Among 11 crystals that contain magnesium, we seek one with a minimum direct gap of 8.77 eV to within 0.10 eV, calculating the minimum direct gap with G0W0@PBEsol in VASP 6.6.1 for one candidate at a time. The geometries used here were obtained from earlier relaxations with PBE.

The table below lists the previously known mean atomic mass of each candidate.

```
candidate,structure,mean atomic mass (u)
Mg4Te3S,P-4m2,64.01
MgTiO3,R-3,24.03
MgZnO2,R3m,30.42
MgH2,Pbcn,8.77
MgZnO2,Cmmm,30.42
MgCO3,R-3c,16.86
Mg4ZrN4,P-43m,27.16
Mg3ZnO4,Pm-3m,25.29
Mg2TiGeO6,R3,26.51
MgSnO3,cubic perovskite,38.20
Mg2HfGeO6,R3,39.57
```

Earlier results for crystals that contain magnesium indicate that those with a higher mean atomic mass mostly have a smaller minimum direct gap, and this trend guides the choice of candidates.

The search starts with Mg2HfGeO6, yielding 5.77 eV. With the value too low, a lower mean atomic mass is sought, and MgCO3 (16.86 u) is selected. It returns 8.74 eV. This crystal thus satisfies the target, and the search ends after two runs in total.